The aim was to find, among 11 crystals that contain oxygen, a crystal with a band gap of 4.596 eV within 0.100 eV. Calculations used rev-vdW-DF2 in CP2K 2026.2, one candidate after another. We took the structures from earlier relaxations with PBE+D3(BJ). For each candidate, the table gives the known mean atomic mass.

<table>
<tr><th>candidate</th><th>mean atomic mass (u)</th></tr>
<tr><td>LiNbO2 (P3m1)</td><td>33.0</td></tr>
<tr><td>TaNbS2O2 (Cm)</td><td>61.7</td></tr>
<tr><td>Li2Nb4O11 (C2/m)</td><td>33.0</td></tr>
<tr><td>ZrHfSi2O8 (Amm2)</td><td>37.8</td></tr>
<tr><td>TaVO5 (P2_1/m)</td><td>44.6</td></tr>
<tr><td>CaZnSn2O4 (P4mm)</td><td>50.9</td></tr>
<tr><td>ZnCuSn2O4 (P4mm)</td><td>53.8</td></tr>
<tr><td>AsPO4 (Pnma)</td><td>28.3</td></tr>
<tr><td>ZnCdSn2O4 (P4mm)</td><td>59.9</td></tr>
<tr><td>W2Se3O3 (Cmm2)</td><td>81.6</td></tr>
<tr><td>PtO2 (P6_3mc)</td><td>75.7</td></tr>
</table>

For crystals that contain oxygen, earlier results show that the band gap is mostly smaller where the mean atomic mass is higher. The search made use of this.

The first calculation, for W2Se3O3, gives 0.000 eV. The result falls short of the target. AsPO4, with its lower mean atomic mass of 28.3 u, gives 4.588 eV. This crystal meets the target of 4.596 eV, and the search ends.